### Finding a target minimum direct gap among crystals that contain selenium

The task is to find which of 9 crystals that contain selenium has a minimum direct gap of 0.68 eV, within 0.08 eV. We calculate the minimum direct gap one candidate at a time with r2SCAN in VASP 6.6.1. We relax all structures with PBEsol before these calculations. The mean atomic mass is known beforehand for each candidate:

```json
[
  {"candidate": "CsYCdSe3", "structure": "Cmcm", "mean atomic mass (u)": 95},
  {"candidate": "Sn2SeS3", "structure": "Imm2", "mean atomic mass (u)": 69},
  {"candidate": "Mg2ZnCdSe4", "structure": "P3m1", "mean atomic mass (u)": 68},
  {"candidate": "Hg2Pb2TeSe3", "structure": "Pm", "mean atomic mass (u)": 148},
  {"candidate": "CdPbSe2", "structure": "P3m1", "mean atomic mass (u)": 119},
  {"candidate": "SnPb4Te4Se", "structure": "R3m", "mean atomic mass (u)": 154},
  {"candidate": "Sr2TeSeO6", "structure": "Pm", "mean atomic mass (u)": 48},
  {"candidate": "Pb2SeS", "structure": "R-3m", "mean atomic mass (u)": 131},
  {"candidate": "Zn4HgSe2S3", "structure": "R3m", "mean atomic mass (u)": 72}
]
```

The choice draws on earlier results for crystals that contain selenium: where the mean atomic mass is higher, the minimum direct gap is mostly smaller. The first calculation, for Hg2Pb2TeSe3, returns a minimum direct gap of 0.98 eV. To bring the value down, we pick a crystal with a higher mean atomic mass, SnPb4Te4Se at 154 u. It gives 0.69 eV. That result matches the target within the tolerance, and this crystal is the one the search looks for.